Which of 10 crystals of space group P3m1 has a density of states near the Fermi level of 0.66 states/eV per atom, within 0.02 states/eV per atom? I calculate the density of states near the Fermi level one candidate at a time with vdW-DF-cx in VASP. All calculations start from structures relaxed with PBE+D3(BJ).

For guidance, here is the mean atomic mass of each candidate, known beforehand.

\begin{tabular}{lr}
\hline
candidate & mean atomic mass (u) \\
\hline
WSnSeS3 & 80 \\
HfWSe2S2 & 97 \\
TaNbSe2S2 & 83 \\
VBiC2 & 71 \\
HfTeSe & 128 \\
NbVSe2S2 & 61 \\
TaWSe2S2 & 98 \\
NbWSe2S2 & 83 \\
V2Se3S & 62 \\
NbMoSe2S2 & 68 \\
\hline
\end{tabular}

I rely on a trend from earlier results for crystals of space group P3m1: those whose mean atomic mass is higher mostly have a density of states near the Fermi level that is lower. First, TaWSe2S2: 0.44 states/eV per atom. Since the value falls short, I move to a lower mean atomic mass and choose WSnSeS3 (80 u). The result is 0.28 states/eV per atom. WSnSeS3 moved the result further from the target, so the mean atomic mass alone is not a reliable guide. Since the value falls short, I move to a lower mean atomic mass and choose NbVSe2S2 (61 u). The result is 0.67 states/eV per atom. The result is close enough to 0.66 states/eV per atom. I take this crystal as the answer.